Which of 13 point defects in crystals that contain selenium has a change in volume per atom of -0.96 %, within 0.20 %? We calculate the change in volume per atom for one candidate at a time, with r2SCAN+D3(BJ) in the unnamed plane-wave code.

Earlier calculations give the distance to the site's neighbours of each candidate. The table lists them.

<table>
<tr><th>candidate</th><th>crystal structure</th><th>defect</th><th>mean distance to neighbours (Å)</th></tr>
<tr><td>Al3CuP2Se2</td><td>P-4m2</td><td>S-doped, cell of 32 atoms</td><td>2.421</td></tr>
<tr><td>Mo4Se5S3</td><td>Cm</td><td>Sb-doped, cell of 24 atoms</td><td>2.631</td></tr>
<tr><td>Zr2TeSe2S</td><td>P3m1</td><td>As-doped, cell of 36 atoms</td><td>2.617</td></tr>
<tr><td>TaSn2Se4S2</td><td>P3m1</td><td>N-doped, cell of 36 atoms</td><td>2.034</td></tr>
<tr><td>WMoSe2S2</td><td>P3m1</td><td>Te-doped, cell of 48 atoms</td><td>2.691</td></tr>
<tr><td>AlCuSeS</td><td>Cm</td><td>Br-doped, −2.25% biaxial strain in the (11-20) plane, cell of 36 atoms</td><td>2.858</td></tr>
<tr><td>W4Se7S</td><td>Pm</td><td>P-doped, cell of 24 atoms</td><td>2.396</td></tr>
<tr><td>KNaSe</td><td>half-Heusler</td><td>Sb-doped, cell of 24 atoms</td><td>3.292</td></tr>
<tr><td>NbSeS</td><td>Pm</td><td>8.33% Bi</td><td>2.802</td></tr>
<tr><td>Ga3InTe2Se2</td><td>P3m1</td><td>Al-doped, cell of 32 atoms</td><td>2.459</td></tr>
<tr><td>InSe</td><td>P6_3/mmc</td><td>Cd-doped, cell of 32 atoms</td><td>2.669</td></tr>
<tr><td>ZrSe3</td><td>P2_1/m</td><td>8.33% Bi</td><td>3.036</td></tr>
<tr><td>PtTeSe</td><td>P3m1</td><td>25% P</td><td>2.452</td></tr>
</table>

The choice follows a trend seen in earlier results for point defects in crystals that contain selenium. In these crystals, the change in volume per atom mostly rises with the distance to the site's neighbours. A larger distance to the site's neighbours usually means a larger change in volume per atom. We start with Sb-doped Mo4Se5S3. The result is 3.76 %. To bring the value down, we need a smaller distance to the site's neighbours. P-doped W4Se7S has 2.396 Å and gives -1.10 %. That matches the target of -0.96 %. The search ends here, after two runs.